For SnPb3Se2S2 (Pmmm), we searched for the strain along [100] under uniaxial stress that brings the volume per atom to 28.753 Å³, allowing a deviation of 0.020 Å³, using revPBE as implemented in the unnamed code. Runs are available at -3, -2, -1 and 0 % and at no other settings.

Our first calculation was done at -3 %. It yields 28.505 Å³. The value so far is too low. Since stretching a crystal usually gives it more volume, the next run moved to -2 %, which gave 28.630 Å³.

From a straight line through the last pair of results, the target should be reached near -1.0 %. The nearest setting available to us is -1 %, and it yields 28.754 Å³. This is within the tolerance of the target value, so the search ends here after three runs.